The question here is at which strain along [001] under uniaxial stress the uniaxial stress of ReW3S8 (Pmm2) reaches -5.110 GPa, within 0.500 GPa. We answer it with PBE+D3(BJ) calculations in the unnamed code. The settings we can run are -2.4, -1.2, +1.2 and +2.4 %, and those are the only ones available to us.

We begin at +2.4 %, which gives 4.437 GPa. The result is too high. It helps to recall that more stretching needs more tensile stress. Following that, we try +1.2 %, which gives 2.283 GPa.

A straight line through the last two runs reaches the target at about -2.9 %. The nearest setting we can use is -2.4 %, and it gives -5.171 GPa. This is close enough to -5.110 GPa, and we can stop after three runs.